Matching a target work function across films that contain niobium

Among 16 films that contain niobium, we look for one with a work function of 4.59 eV within 0.06 eV. PBE calculations in VASP handle one candidate after the other.

The table below shows the mean nearest-neighbour distance of each candidate, as found in earlier calculations.

| candidate | crystal structure | film | mean nearest-neighbour distance (Å) |
|---|---|---|---|
| NbAl3(100) | – | 8 Å, Al at the surface | 2.7025 |
| NbMoN2(11-20) | P6_3/mmc | 7.2 Å | 2.1122 |
| Hf2NbC3(110) | – | 10 Å, Nb at the surface | 2.2226 |
| Ta4Nb2V3C9(001) | – | 14 Å, Nb at the surface | 2.1317 |
| NbC(0001) | P6_3/mmc | 6.7 Å | 2.1197 |
| NbP(110) | I4_1md | 7.1 Å | 2.4655 |
| NbW(010) | Cmmm | 11.4 Å | 2.7599 |
| Nb2Mo3(100) | C2/m | 6.5 Å | 2.6318 |
| Ti4NbN5(001) | Immm | 7.6 Å | 2.0216 |
| TaNbSi2(010) | Amm2 | 8.2 Å | 2.6008 |
| Nb2AsP(010) | Cm | 5.1 Å | 2.4867 |
| Ti2NbN3(010) | Immm | 4.3 Å | 2.1092 |
| NbWO4(100) | Cmmm | 10.6 Å | 1.9745 |
| Nb2WMo2(110) | C2/m | 8.5 Å | 2.6380 |
| Nb3W(110) | Fm-3m | 9.2 Å | 2.7375 |
| NbW2(010) | Fmmm | 9.1 Å | 2.7332 |

Among films that contain niobium, a larger mean nearest-neighbour distance mostly goes with a larger work function, according to earlier results. The search uses this to pick candidates.

For NbMoN2(11-20), the first candidate, the calculation yields 3.90 eV. Since the value is too low, we move to a larger mean nearest-neighbour distance and calculate Nb2AsP(010) (2.4867 Å), which yields 4.44 eV. A linear estimate through the last two results gives a mean nearest-neighbour distance of about 2.5907 Å for the target. TaNbSi2(010), at 2.6008 Å, comes closest among those left and yields 4.05 eV. The result for TaNbSi2(010) moves away from the target, against the rule of thumb, so the mean nearest-neighbour distance is not all that counts. Since the value is too low, we move to a larger mean nearest-neighbour distance and calculate NbW(010) (2.7599 Å), which yields 4.59 eV. This crystal reaches the target of 4.59 eV within the tolerance, and the search stops.